At what isotropic strain does the band gap of CdSe (wurtzite) reach 0.65 eV, within 0.01 eV? Calculations with PBEsol in the unnamed code answer this. Runs are available only at -3, -2.4, -1.8, -1.2, -0.6 and 0 %.

First run: 0.54 eV at 0 %. The search began at the end of the range. That first value was too low. So the remaining settings all lie on one side. Next comes −0.6 %, which gives 0.58 eV. A straight line through the last two runs reaches the target at about −1.65 %. The nearest available setting is −1.8 %. It gives 0.65 eV. The search ends here, after three runs. The result is within the tolerance.